We search for the strain along [11-20] under uniaxial stress that brings the transverse strain of TlMo3Te3 (P6_3/m) to -0.32 %, allowing 0.04 %, using PBEsol in GPAW 26.7.0. Calculations can be done at -1.5, -0.75, +0.75 and +1.5 % only, which sets the resolution of the answer.

The search begins at -1.5 %, which gives 0.37 %. The current result is too high, and a crystal that is stretched in one direction usually shrinks across it. The search accordingly continues with +0.75 % and obtains -0.17 %. The straight line through the last two results meets the target at roughly +1.38 %. Running at the nearest setting, +1.5 %, gives -0.34 %. The result is close enough to -0.32 %, and no further runs are needed.